Calculations with rigid-ion Morse, run in LAMMPS, were set up to find the pressure at which the change in volume per atom of BaSrZr2O6 (P4/mmm) reached -2.379 %, give or take 0.100 %. Only a fixed set of settings was available for the simulations: 1.5, 3, 4.5 and 6 GPa.

The first run, at 1.5 GPa, gave -0.810 %.

The first run had used the setting at one end of the range, and its value came out too high. That left only settings on one side, so the next run used 4.5 GPa, which gave -2.317 %.

That was close enough to -2.379 %, and the search ended after two runs.